Here 13 crystals that contain aluminium are searched for a formation energy of −0.23 eV/atom, within 0.05 eV/atom, with one candidate at a time calculated by PET-MAD-S 1.6+D3(BJ) in UPET. The mean nearest-neighbour distance of each candidate is known from earlier calculations and is listed below.

```
candidate   structure  mean nearest-neighbour distance (Å)
Al2B3As3P2         Cm                               2.1000
Al5GaP6            Pm                               2.3569
Al2InP3         I-4m2                               2.3959
V3Al3N8          R-3m                               1.8596
Al5GaSb6           Pm                               2.6583
Al10GaBN12         P1                               1.8164
Al5As3P2        I-4m2                               2.4071
YAlGa2N4           Pm                               1.9385
AlGa2SbP2        P3m1                               2.3971
ScAlGaN3         I4mm                               2.0139
YScAlN3          I4mm                               2.0494
Sc4AlGa3N8         Cm                               2.1359
AlIn2As2P          Cm                               2.4521
```

The choice is guided by earlier results for crystals that contain aluminium: in these, a larger mean nearest-neighbour distance mostly comes with a higher formation energy. The search starts with ScAlGaN3, which gives −1.31 eV/atom. With the result below the target, Al5GaSb6 is chosen for its larger mean nearest-neighbour distance of 2.6583 Å. It gives −0.22 eV/atom. The crystal thus meets the target within the tolerance, and the search ended.